The volume per atom of Co2Ni3Si10 (Immm) should come to 13.563 Å³, within 0.020 Å³. The question is which biaxial strain in the (001) plane achieves this. Runs with MACE-MPA-0 in MACE are used to find out. Settings are fixed in advance. They are -1.2, 0, +1.2 and +2.4 %, and runs are possible at these only.

The first run is at 0 %. It gives 13.216 Å³.

The value so far is too low. It is known that stretching a crystal usually gives it more volume. The next setting is therefore +2.4 %. It gives 13.550 Å³. The result meets the target of 13.563 Å³ within the tolerance. The search stops after two runs.